**Locating the thickness of a film with (010) faces that yields a desired mean nearest-neighbour distance for ZnGeN2 (Pna2_1)**

For ZnGeN2 (Pna2_1), we vary the thickness of a film with (010) faces until the mean nearest-neighbour distance matches 1.872 Å to within 0.002 Å, calculated with SevenNet-l3i5+D3(BJ) in SevenNet. Calculations are available only at 6.4, 9.6, 12.8 and 16 Å.

The search begins at 12.8 Å, with a result of 1.881 Å.

The value is too high. To learn which way to move, a second run at 6.4 Å is made, giving 1.853 Å.

The runs at 6.4 Å and 12.8 Å enclose the target. An intermediate run at 9.6 Å returns 1.872 Å.

This lies within the tolerance, and the search ends after three runs.